Which of these 14 crystals that contain gallium has a band gap of 2.7 eV? We accept anything within 0.1 eV and check candidates one by one with GLLB-SC calculations in GPAW. One thing to keep in mind is that the structures were relaxed with r2SCAN before these calculations were done.

For every candidate we already know the mean atomic mass, listed below.

| candidate | mean atomic mass (u) |
|---|---|
| GaIn3P4 (Amm2) | 67.3 |
| GaAlN2 (P-4m2) | 31.2 |
| Ga3As2P (Cc) | 65.0 |
| Ga4SnSe7 (Pc) | 79.2 |
| GaInS3 (R3c) | 56.1 |
| GaInO3 (R3c) | 46.5 |
| Ga4As3F3 (Cm) | 56.1 |
| SrGaSnH (P3m1) | 69.3 |
| GaAgO2 (R-3m) | 52.4 |
| Al2GaInN4 (Cm) | 36.8 |
| AlGa2P3 (P3m1) | 43.2 |
| GaAgTe2 (I-42d) | 108.2 |
| GaInSeS (Pmn2_1) | 73.9 |
| Ga3BN4 (P-43m) | 34.5 |

Earlier results give a useful rule for crystals that contain gallium: where the mean atomic mass is higher, the band gap is mostly smaller. We let this guide the choice.

First up is GaAlN2, with a band gap of 4.6 eV.

The result exceeds the target, so a higher mean atomic mass is needed. Ga3As2P has 65.0 u and gives 1.6 eV.

Linearly, the last two results point to a mean atomic mass near 52.6 u. The closest candidate still open is GaAgO2 at 52.4 u, which gives 1.6 eV.

With the value below the target, Ga3BN4 is tried next for its lower mean atomic mass of 34.5 u. The result is 4.0 eV.

If we draw a straight line through the last two points, the target sits near a mean atomic mass of 44.2 u. The nearest remaining candidate is AlGa2P3, at 43.2 u, which gives 2.7 eV.

This is the one, so we stop the search here.